The question was at which biaxial strain in the (001) plane the strain normal to the plane of GaInO3 (C2/m) would reach 2.31 %, within 0.20 %. Calculations with PBEsol in VASP were used to answer it. Only the settings -3, -1.5, +1.5 and +3 % were open to calculation.

At −1.5 %, the first calculation yielded 1.13 %. The current result was too low. As a crystal that is stretched in a plane usually gets thinner across it, the setting was moved to −3 %, where the value came out at 2.39 %. Since the value was within the tolerance, the search concluded, having required two runs in all.